Out of 10 crystals of space group P3m1, which one comes to a transverse speed of sound of 5.5 km/s, within 0.1 km/s? We check the candidates one after another with MACE-MPA-0 in MACE 0.3.16.

We can start from earlier results, which give the following values of mean nearest-neighbour distance for the candidates.

```
candidate  mean nearest-neighbour distance (Å)
AlGaInAs3                                2.515
Al3CoAg2                                 2.601
NiAuSnSb                                 2.675
VSi3C4                                   1.898
TiAlRh                                   2.605
Zn5CdSeS5                                2.383
BaInAuAs2                                2.817
VMoSiC                                   2.227
ZrHfWN3                                  2.217
Ga3SbAsP                                 2.459
```

Past results for crystals of space group P3m1 point the way, since a larger mean nearest-neighbour distance in these crystals has mostly come with a lower transverse speed of sound.

The first candidate is ZrHfWN3, with a transverse speed of sound of 2.9 km/s. That falls short of the target, which points to a smaller mean nearest-neighbour distance. The choice is VSi3C4, with a mean nearest-neighbour distance of 1.898 Å, and it comes out at 5.4 km/s. This is the crystal we were looking for.